Calculations with PBE in GPAW 26.7.0 are used to find, among 12 point defects in crystals that contain zinc, one whose change in volume per atom is 3.9 % within 0.1 %. Candidates are taken one at a time. The following table lists the distance to the site's neighbours of the candidates, drawn from calculations carried out earlier.

| candidate | crystal structure | defect | mean distance to neighbours (Å) |
|---|---|---|---|
| ZnHgTeS | R3m | 14.3% As | 2.47 |
| Li4Zn4As3P | P-43m | Si-doped, cell of 24 atoms | 2.52 |
| Zn2Hg2SeS3 | P3m1 | Cd-doped, cell of 48 atoms | 2.61 |
| Mg5ZnSe6 | Cmmm | 16.7% Br | 2.84 |
| MnZn5Se6 | Pmm2 | Bi-doped, cell of 24 atoms | 2.70 |
| Na2ZnSe2 | Ibam | 12.5% N | 1.99 |
| Zn2Cd4Te3Se3 | Cm | 12.5% Al | 2.54 |
| TaZnB4 | Pmmm | 12.5% C | 1.69 |
| Zn2SeS | P6_3mc | Al-doped, cell of 32 atoms | 2.41 |
| Zn3CdO4 | P3m1 | 25% N | 2.00 |
| ZnBeS2 | P3m1 | P-doped, −3% biaxial strain in the (0001) plane, cell of 36 atoms | 2.17 |
| Li2Zn2AsP | R3m | S-doped, +1.2% biaxial strain in the (0001) plane, cell of 24 atoms | 2.59 |

Previous work on point defects in crystals that contain zinc shows that a larger distance to the site's neighbours usually goes with a larger change in volume per atom. Within point defects in crystals that contain zinc, this serves as a guide when choosing which candidate to calculate.

The first candidate is S-doped Li2Zn2AsP, with a change in volume per atom of 0.4 %. The value is too low. A crystal with a larger distance to the site's neighbours is taken next, Bi-doped MnZn5Se6 (2.70 Å), and gives 1.8 %. Since the result falls short of the target, Mg5ZnSe6 with 16.7% Br is chosen next for its larger distance to the site's neighbours of 2.84 Å. Its value is 3.9 %. The crystal sought has therefore been found, after three runs.